The product of resistivity and mean free path of AlFe (CsCl type) as a function of pressure

I sought the pressure at which the product of resistivity and mean free path of AlFe (CsCl type) comes to 5.89 ×10⁻¹⁶ Ω m² with a tolerance of 0.01 ×10⁻¹⁶ Ω m², running PBEsol calculations in VASP at several settings. Calculations are available only at the following settings: 0, 2.5, 5 and 7.5 GPa.

The first run, at 0 GPa, gives 5.95 ×10⁻¹⁶ Ω m².

I began at one end of the range of settings, and the result there was too high. All remaining candidates lie on the opposite side, so the second run uses 2.5 GPa. It gives 5.89 ×10⁻¹⁶ Ω m². That is close enough to 5.89 ×10⁻¹⁶ Ω m², and the search is complete.